**Adjusting the density of Zn2Si (antifluorite) by biaxial strain in the (001) plane**

Calculations with PET-MAD-S 1.6 in UPET are carried out at several settings of biaxial strain in the (001) plane in order to determine where the density of Zn2Si (antifluorite) reaches 5.14 g/cm³, within 0.01 g/cm³. Runs can be carried out at -2, -1, 0, +1 and +2 % only.

An initial calculation at 0 % yields 5.21 g/cm³.
At this stage the result is too high. It is known that stretching a crystal usually lowers its density. The search therefore moves to +2 %, where the calculated value is 5.12 g/cm³.
The runs at 0 % and +2 % fall on opposite sides of the target. The next run, at +1 % between them, gives 5.17 g/cm³.
For the neighbouring settings +1 % and +2 %, the calculated values enclose the target of 5.14 g/cm³. Neither is within the tolerance, so the search closes without a result. The closest value, 5.12 g/cm³, belongs to +2 %, and a linear estimate places the target near +1.6 %.